Calculations with PBE in VASP 6.6.1 determine which pressure brings the mean nearest-neighbour distance of TiCoNiSi6 (P3m1) to 2.3057 Å, within 0.0010 Å. Runs are possible only at the following settings: 0, 2.5, 5 and 7.5 GPa.

The search starts at 0 GPa, which gives 2.3359 Å.

5 GPa is chosen next because the value so far is too high and pressure usually brings the atoms closer together. It gives 2.3153 Å.

A straight line through the last two runs reaches the target at about 7.3 GPa. The nearest available setting is 7.5 GPa, which gives 2.3060 Å.

That lies within the tolerance, so no further run is needed. Total: three runs.